Objective: a mean nearest-neighbour distance of 2.593 Å ± 0.020 Å among 9 crystals of space group P-3m1. Method: PET-OMat-S in UPET 0.3.1, one candidate per run. The known mean atomic mass of each candidate is listed below.

```
candidate    mean atomic mass (u)
Ba3CaMn4O12                  43.2
Cu2Ag                        78.3
Ti3Al2Mo                     48.9
Ga3Ni2                       65.3
BaSrNi2S6                    53.5
ScIn2N3                      52.8
Zr2TaC3                      66.6
Ni2Pd                        74.6
Sn3TeSe2                    106.9
```

For crystals of space group P-3m1, earlier results link a higher mean atomic mass to a mostly larger mean nearest-neighbour distance. The next candidate is chosen on that basis.

First candidate: Ba3CaMn4O12. Calculated mean nearest-neighbour distance: 2.116 Å.

The result is too low. Cu2Ag, with a higher mean atomic mass (78.3 u), follows and gives 2.593 Å.

This crystal meets the target, and no further candidates need to be checked.